# Which biaxial strain in the (0001) plane gives Si2GeC (P6_3mc) the wanted density

To find the biaxial strain in the (0001) plane at which the density of Si2GeC (P6_3mc) is 3.59 g/cm³, within 0.01 g/cm³, I ran a series of calculations with PBE in the unnamed code. The settings open to us are 0, +1.5, +3 and +4.5 %, and no other values can be run.

At +1.5 %, the first calculation came out at 3.68 g/cm³. The value so far was too high, and since stretching a crystal usually lowers its density, the next setting had to lie on the side that corrects this. I chose +4.5 %, which gave 3.50 g/cm³.

A straight line through the last two runs reaches the target at about +3.0 %, and the nearest setting available is +3 %, which gave 3.59 g/cm³. Since this lies within the tolerance, the search was complete after three runs.